The mean nearest-neighbour distance of CrCo2CuO4 (C2/m) as a function of biaxial strain in the (001) plane: work so far

For CrCo2CuO4 (C2/m), the task is to tune the biaxial strain in the (001) plane until the mean nearest-neighbour distance is 1.893 Å, within 0.001 Å. Each setting is calculated with PBEsol in VASP 6.6.1. The setup allows runs at -1, -0.5, 0, +0.5 and +1 % only, and nothing in between.

The search begins at 0 %, with a result of 1.882 Å.

Our current value was too low. Physics helps here: stretching a crystal usually moves its atoms apart. That fixes the side of the next setting, +1 %, and the run there gave 1.892 Å. This lies close enough to the target value of 1.893 Å, so no further runs are needed.